## A worked search: volume per atom across crystals of space group R3

Which crystal should we pick? The candidates are 14 crystals of space group R3. The goal is a volume per atom of 20.54 Å³, within 0.50 Å³. We compute the volume per atom of each candidate separately, with PBEsol in VASP 6.6.1. Below is the known mean atomic mass of each candidate.

| candidate | mean atomic mass (u) |
|---|---|
| MgZn5Se6 | 68.8 |
| Li2TiWO6 | 34.2 |
| Si3Ge | 39.2 |
| Pd4SeS7 | 60.8 |
| MnIn2CdCl6 | 61.0 |
| LuAl4In3O12 | 41.0 |
| Cr2GaCuSe6 | 71.1 |
| NbV2MoS6 | 48.3 |
| AlGa3S6 | 42.9 |
| Al3In3WO12 | 42.2 |
| LiHf2InO6 | 57.5 |
| La5ScO9 | 58.9 |
| Au6SbAsS6 | 112.2 |
| LaFeBi2O6 | 70.9 |

For crystals of space group R3, past results show a trend. When the mean atomic mass is higher, the volume per atom is mostly larger as well. We let this guide the search.

Our first calculation is for AlGa3S6. It gives 17.73 Å³. Since the value is too low, a crystal with a higher mean atomic mass is chosen next. This is LiHf2InO6, with 57.5 u, and it gives 12.05 Å³. This is a setback. LiHf2InO6 took us away from the target, against the rule of thumb. The mean atomic mass alone does not decide the result. We go on. To bring the value up, the next candidate has a higher mean atomic mass: Cr2GaCuSe6 (71.1 u). The result is 19.28 Å³. With the result below the target, the search moved to Au6SbAsS6, whose mean atomic mass is higher at 112.2 u, and obtained 20.92 Å³. This crystal is the one we were looking for.